Task: among 8 crystals of space group Imm2 that contain phosphorus, find one whose minimum direct gap is 0.61 eV, within 0.05 eV. Candidates are computed one after another. We use r2SCAN in VASP. Before these calculations, the structures had been relaxed with LDA. The mean atomic mass is known for all candidates. The table gives it.

| candidate | mean atomic mass (u) |
|---|---|
| In3SbAsP | 95 |
| GaIn2P3 | 65 |
| Ga3PN2 | 45 |
| P3N5 | 20 |
| Ga2InP3 | 58 |
| In3As2P | 88 |
| B3PN2 | 15 |
| GaIn2AsP2 | 73 |

Earlier results for crystals of space group Imm2 that contain phosphorus show a pattern. Those with a higher mean atomic mass mostly have a smaller minimum direct gap. This guides the choice.

We start with GaIn2P3. The result is 1.50 eV.

Too high. The next candidate needs a higher mean atomic mass. We take In3As2P, at 88 u. The result is 0.63 eV.

This matches the target of 0.61 eV. The crystal sought is found after two runs.